Choosing the share of In replaced by Al that gives GaInAs2 (R3m) a wanted mean nearest-neighbour distance

This search concerns GaInAs2 (R3m) and its mean nearest-neighbour distance. The target is 2.454 Å, with a tolerance of 0.002 Å. The setting to vary is the share of In replaced by Al, and the runs use PBEsol in the unnamed code. Runs can be carried out at 0, 33.3, 66.7 and 100 % and at no other settings.

We begin with a run at 66.7 %. This gives 2.462 Å. This value is too high. One run does not show which way to go. A second run is therefore made at 0 %. It gives 2.498 Å. The change moved away from the target. So the search turns to 100 %, on the other side. The result is 2.453 Å. That meets the target of 2.454 Å. No further runs are needed. An interpolation between the runs puts exactly 2.454 Å at about 96.3 %.

The following table collects every run described so far. The rows follow the order of the calculations.

| share replaced (%) | mean nearest-neighbour distance (Å) |
|---|---|
| 66.7 | 2.462 |
| 0 | 2.498 |
| 100 | 2.453 |